We look for the biaxial strain in the (001) plane at which SrTiO3 (P4mm) has a band gap of 1.889 eV. A deviation of up to 0.006 eV is accepted. Each run is a PBEsol calculation with the unnamed plane-wave code. Runs are only possible at -0.8, 0, +0.8 and +1.6 %.

We start at 0 %. The result is 1.865 eV. We are below the target. With one point the direction is unclear, so the next run is at +0.8 %. It yields 1.826 eV. A straight line through the last two runs reaches the target at about -0.49 %. The nearest available setting is -0.8 %, which gives 1.892 eV. That is close enough to 1.889 eV. We stop after three runs.